**Tuning the lattice parameter c of WSnO5 (I4mm) by adjusting the pressure**

This search looks for the pressure that brings the lattice parameter c of WSnO5 (I4mm) to 9.05 Å, with a tolerance of 0.04 Å, using SevenNet-l3i5 calculations run in SevenNet 0.13.0. Only the settings 0, 3, 6 and 9 GPa were available for the runs.

The first run, at 9 GPa, gives 8.52 Å. Because pressure usually shortens the lattice parameters, a result that is too low tells us which side of the range to try next. We therefore choose 3 GPa and obtain 9.07 Å. The search is therefore complete after two runs. For reference, interpolation between the runs gives about 3.22 GPa as the setting for exactly 9.05 Å.